Finding the biaxial strain in the (001) plane that gives Mg2VInO6 (Cc) a target density

This search aims to find the biaxial strain in the (001) plane at which Mg2VInO6 (Cc) attains a density of 4.300 g/cm³, to within 0.006 g/cm³, using r2SCAN calculations in VASP. Because the runs could be performed only at 0, +1, +2 and +3 %, the search for the wanted value is restricted to these settings.

A first calculation at 0 % gives 4.344 g/cm³.
The value so far was too high. Because stretching a crystal usually lowers its density, the next run used +2 %, which gave 4.263 g/cm³.
A straight line through the last two runs reaches the target at about +1.1 %. The nearest available setting is +1 %, which gives 4.301 g/cm³.
That is close enough to the target of 4.300 g/cm³, and the search is complete after three runs.